The target is a density of 5.528 g/cm³ for Zr2HfSe3S3 (P3m1), within 0.008 g/cm³. To find the strain along [11-20] under uniaxial stress that gives it, runs with rev-vdW-DF2 in VASP were made. Calculations can only be run at -4.5, -3, -1.5 and 0 %.

With the first setting, -4.5 %, the value is 5.586 g/cm³. So far the value is too high. Since stretching a crystal usually lowers its density, the next setting lies on the side that corrects this, and -1.5 % gives 5.471 g/cm³. A straight line through the last two runs reaches the target at about -3.0 %. The nearest available setting is -3 %, which gives 5.526 g/cm³. This lies within the tolerance, and the search ends here.

For reference, the complete set of runs is tabulated here in chronological order.

| strain (%) | density (g/cm³) |
|---|---|
| -4.5 | 5.586 |
| -1.5 | 5.471 |
| -3 | 5.526 |